Using UPET with PET-OMat-S, we search for the pressure that brings the mean nearest-neighbour distance of Cr2FeS4 (spinel) to 2.20 Å within 0.01 Å. The accessible settings are restricted to 0, 2, 4 and 8 GPa.

The first run, at 2 GPa, gives 2.30 Å.

The current value is too high, and pressure usually brings the atoms closer together. The search therefore moves to 8 GPa, with 2.20 Å. This meets the target of 2.20 Å within tolerance, ending the search after two runs.